Which of 12 crystals of space group R3m has an electronic permittivity of 7.011, within 0.400? The electronic permittivity is calculated for one candidate at a time with PBE+D3(BJ) in VASP 6.6.1. Earlier calculations give the following band gaps for the candidates.

```
candidate,band gap (eV)
LiAsNF,1.46
GaS,1.53
MgSiN2,1.59
AgAsNF,0.82
WS2,0.92
WSe2,0.90
AlGaO3,1.93
W3MoS8,0.88
ScAlO3,2.76
LiPO3,3.12
MoSeS,0.67
PtSO,1.14
```

The choice is guided by earlier results for crystals of space group R3m, in which the electronic permittivity is mostly lower where the band gap is larger.

The first calculation, of PtSO, yields 9.631.

The value is too high. MgSiN2 is calculated next, because its band gap of 1.59 eV is larger. The result is 4.748.

A straight line through the last two results puts the target at a band gap of about 1.38 eV. Of those left, LiAsNF comes nearest (1.46 eV) and gives 5.299.

The results so far and the search rule place the sought crystal at a band gap between 1.14 eV and 1.46 eV, but none of the remaining candidates falls in this range. The closest result, 5.299, was obtained for LiAsNF.